Which of 10 crystals of space group Imm2 that contain sulfur has an effective electron mass of 0.114 mₑ, to within 0.005 mₑ? To answer this, the effective electron mass is calculated with PBEsol in the unnamed code for one candidate at a time.

The minimum direct gap of each candidate is known from earlier calculations and is listed below.

\begin{tabular}{lr}
\hline
candidate & minimum direct gap (eV) \\
\hline
MgZn4S5 & 2.3 \\
Cd3SeS2 & 0.8 \\
Mg2Zn2CdS5 & 2.0 \\
Cd4HgS5 & 0.6 \\
BeHg2S3 & 0.5 \\
Cd3TeSeS & 0.4 \\
MgHg2S3 & 0.5 \\
Zn5TeSe2S2 & 1.1 \\
Ba3In2S3O3 & 1.0 \\
Mg2ZnCd2S5 & 1.9 \\
\hline
\end{tabular}

In earlier results for crystals of space group Imm2 that contain sulfur, the minimum direct gap and the effective electron mass mostly rise together, those with a larger minimum direct gap having a larger effective electron mass. This serves as a guide to the choice.

The first candidate is Mg2Zn2CdS5, for which the effective electron mass comes out as 0.200 mₑ.

To lower the result, the search moves to a smaller minimum direct gap, selecting Zn5TeSe2S2 (1.1 eV). The value obtained is 0.113 mₑ.

This crystal thus satisfies the criterion, and the search ends here.